The target is an ionisation energy of 5.100 eV for SiC (zinc blende), with a tolerance of 0.005 eV, and the setting to be varied is the thickness of a hydrogen-capped film with (110) faces. The calculations are done with PBE in Quantum ESPRESSO. It should be kept in mind that the runs are restricted to the settings 6.2, 9.3, 12.4 and 15.5 Å.

At 15.5 Å, the first run gives a value of 5.065 eV. With the first run at an extreme setting and its value too low, all remaining choices lay on one side. Of these, 12.4 Å was taken next. Its result was 5.076 eV.

Since the target has not yet been reached but the direction is correct, the next calculation goes further, to 9.3 Å, and gives 5.099 eV. With this result the target of 5.100 eV is met within the tolerance, and the search ends.